The aim is to find the biaxial strain in the (111) plane at which the mean nearest-neighbour distance of BeSe (zinc blende) reaches 2.1940 Å, within 0.0020 Å. This is determined by a series of WC calculations in ABINIT. Calculations are available only at the following settings: -3, -2, -1 and 0 %.

The initial setting is -1 %. This gives 2.2076 Å. So far the value is too high. It is known that stretching a crystal usually moves its atoms apart. The search therefore moves to -2 %, and the result is 2.1928 Å. This agrees with the target of 2.1940 Å within the tolerance, and the search ends after two runs. Interpolated between the runs, the setting that gives exactly 2.1940 Å lies near -1.92 %.